## Films with (11-20) faces screened for surface energy

I used PBE in VASP to find which of 11 films with (11-20) faces reaches a surface energy of 2.2 J/m². The tolerance was 0.1 J/m², and each run covered one candidate. Earlier calculations give the mean nearest-neighbour distance of each candidate. Here they are:

```json
[
  {"candidate": "AlAg(11-20)", "crystal structure": "WC type", "film": "5.9 Å", "mean nearest-neighbour distance (Å)": 2.674},
  {"candidate": "KCaCO3F(11-20)", "crystal structure": "P-6m2", "film": "7.7 Å", "mean nearest-neighbour distance (Å)": 1.788},
  {"candidate": "MgAl2N2(11-20)", "crystal structure": "R-3m", "film": "7.6 Å", "mean nearest-neighbour distance (Å)": 1.928},
  {"candidate": "AlGaPN(11-20)", "crystal structure": "P3m1", "film": "5.3 Å", "mean nearest-neighbour distance (Å)": 1.985},
  {"candidate": "HfMoC(11-20)", "crystal structure": "P3m1", "film": "7.8 Å", "mean nearest-neighbour distance (Å)": 2.103},
  {"candidate": "MgZnTe2(11-20)", "crystal structure": "P3m1", "film": "11.2 Å", "mean nearest-neighbour distance (Å)": 2.682},
  {"candidate": "BN(11-20)", "crystal structure": "wurtzite", "film": "8.9 Å", "mean nearest-neighbour distance (Å)": 1.513},
  {"candidate": "In2SbAs(11-20)", "crystal structure": "P3m1", "film": "9.0 Å", "mean nearest-neighbour distance (Å)": 2.706},
  {"candidate": "AlGaO3(11-20)", "crystal structure": "R3c", "film": "4.9 Å", "mean nearest-neighbour distance (Å)": 1.846},
  {"candidate": "Cr2SbAs(11-20)", "crystal structure": "P-6m2", "film": "7.6 Å", "mean nearest-neighbour distance (Å)": 2.539},
  {"candidate": "HgSnPN(11-20)", "crystal structure": "P3m1", "film": "5.9 Å", "mean nearest-neighbour distance (Å)": 2.182}
]
```

I went by a trend seen in earlier results for films with (11-20) faces. Those with a larger mean nearest-neighbour distance mostly have a lower surface energy. Cr2SbAs(11-20) came first. Its surface energy is 1.0 J/m². That is too low. So the next candidate has a smaller mean nearest-neighbour distance: MgAl2N2(11-20), at 1.928 Å. It gives 1.8 J/m². The last two results, on a straight line, reach the target at a mean nearest-neighbour distance near 1.622 Å. Among the candidates left, BN(11-20) is nearest with 1.513 Å. It comes out at 2.2 J/m². That matches the target of 2.2 J/m². The search ends with this crystal, after three runs.